Looking through crystals of four elements for a crystal of the right Young's modulus

We want to find, among 12 crystals of four elements, one with a Young's modulus of 191 GPa (within 6 GPa). Each candidate is calculated in turn using PET-OMat-S in UPET 0.3.1. For each candidate we already have the mean nearest-neighbour distance from earlier calculations:

```
candidate             mean nearest-neighbour distance (Å)
AlGa5In2As8 (Cm)                                    2.510
SrCoAgAs2 (P4/nmm)                                  2.624
Mn2GaCoN (P4/mmm)                                   2.036
ZrInAuPd (P4mm)                                     2.904
Ti6CrSiC4 (P-6m2)                                   2.214
Ga2InBSb4 (Pmm2)                                    2.597
TiNi2WSi4 (P2/m)                                    2.409
Al2InAsN2 (I-4m2)                                   2.088
AlGa2BN4 (R3m)                                      1.787
Al6Co3PtRu2 (P4/mmm)                                2.525
CaZrNi4Ge4 (C2/m)                                   2.470
CaYFe2O5 (P4/mmm)                                   2.109
```

Among crystals of four elements, the earlier results show a trend: a larger mean nearest-neighbour distance mostly comes with a lower Young's modulus. This tells us where to look.

Starting with Ti6CrSiC4, the calculated Young's modulus is 274 GPa. Since the result is too high, I moved to a crystal with a larger mean nearest-neighbour distance, namely Ga2InBSb4 (2.597 Å), which gives 68 GPa. Drawing a straight line through the last two points, the target corresponds to a mean nearest-neighbour distance near 2.368 Å. The nearest remaining crystal is TiNi2WSi4 (2.409 Å), which gives 192 GPa. That is within tolerance, so this crystal is the answer to the search.